Problem: which of 11 crystals that contain sulfur has a band gap of 3.169 eV, to within 0.100 eV? We calculate the band gap with HSEsol in the unnamed plane-wave code, one candidate at a time. The structures used here were not relaxed with the same method: they had been relaxed with r2SCAN beforehand.

The following table gives the known mean atomic mass of each candidate.

```
candidate,structure,mean atomic mass (u)
ZnS,zinc blende,49
Cd3TeS2,P3m1,88
Cd2SeS,I-42d,84
Cd2SnPbS4,Cmmm,85
Pb3Se2S,Immm,135
CsAgMoS4,F-43m,66
Sn4TeSe2S5,Cm,77
Yb4SeS3,Pm-3m,108
YbS,rock salt,103
CsLiMoS4,F-43m,52
TaInS2,P-6m2,90
```

For crystals that contain sulfur, earlier results suggest a simple rule: a higher mean atomic mass usually means a smaller band gap. We let this rule steer the search.

1. Our first candidate, TaInS2, gives 0.000 eV.
2. The result is below target, so ZnS, with a lower mean atomic mass of 49 u, is next. It gives 3.232 eV.

We have found the crystal we were looking for, after two runs.